Finding the biaxial strain in the (0001) plane that gives GeBi3SbTe7 (P3m1) a target in-plane stress

At what biaxial strain in the (0001) plane does GeBi3SbTe7 (P3m1) reach an in-plane stress of −2.1 GPa, to within 0.2 GPa? To find out, we run rev-vdW-DF2 calculations in Quantum ESPRESSO at several settings. The set of settings that can be run is fixed to -3, -1.5, +1.5 and +3 %.

We start at −1.5 % and get −1.0 GPa. Running −3 % next gives −2.2 GPa. This setting was chosen because the value was too high and more stretching needs more tensile stress. Since the value is within the tolerance, the workflow stops at this point. For exactly −2.1 GPa, interpolation between the runs gives a setting of roughly −2.88 %.